Search among crystals of space group I4mm for a wanted longitudinal speed of sound

The aim is to identify, among 11 crystals of space group I4mm, one with a longitudinal speed of sound of 6.753 km/s (within 0.100 km/s), calculating candidates one after another with PBEsol in the unnamed code.

Listed below is the mean nearest-neighbour distance for each candidate, as known from earlier calculations.

```
candidate    mean nearest-neighbour distance (Å)
HfNbVN3                                     2.09
LaGa3Pt                                     2.62
AlCuRu                                      2.53
Y4Cu4SeS3O4                                 2.29
LaBiTeO2                                    2.56
Th4Se3SO4                                   2.61
Ti3NbGe2                                    2.62
BaAl3Cu                                     2.71
HfTaNbC3                                    2.22
TaWGe                                       2.74
Ti2NbC2N                                    2.11
```

Since, for crystals of space group I4mm, a larger mean nearest-neighbour distance has mostly been found together with a lower longitudinal speed of sound, this trend served as a guide for the choice.

The search opens with AlCuRu, whose longitudinal speed of sound comes out at 5.808 km/s.

Since the value is below the target, the next choice is Y4Cu4SeS3O4, whose mean nearest-neighbour distance is smaller at 2.29 Å. The result is 5.165 km/s.

Contrary to the rule of thumb, the value for Y4Cu4SeS3O4 lies further from the target, which indicates that the mean nearest-neighbour distance alone does not decide the outcome. Since the value falls short, a candidate with a smaller mean nearest-neighbour distance comes next. That is HfNbVN3 (2.09 Å), which gives 6.732 km/s.

Because this result lies within the tolerance, this crystal is the one sought, identified after three runs.